For ReTeS (R3m), we look for the pressure that brings the mean nearest-neighbour distance to 2.4794 Å, to within 0.0009 Å, using PBE+D3(BJ) calculations in GPAW 26.7.0. The available settings are limited to 0, 1.5, 3 and 6 GPa.

First up is 0 GPa, giving 2.4965 Å.

3 GPa comes next, because the value is too high and pressure usually brings the atoms closer together. This run gives 2.4875 Å.

Drawing a straight line through the last two results puts the target near 5.7 GPa. We run the nearest available setting, 6 GPa, and get 2.4794 Å.

Close enough to 2.4794 Å, so no further runs are needed.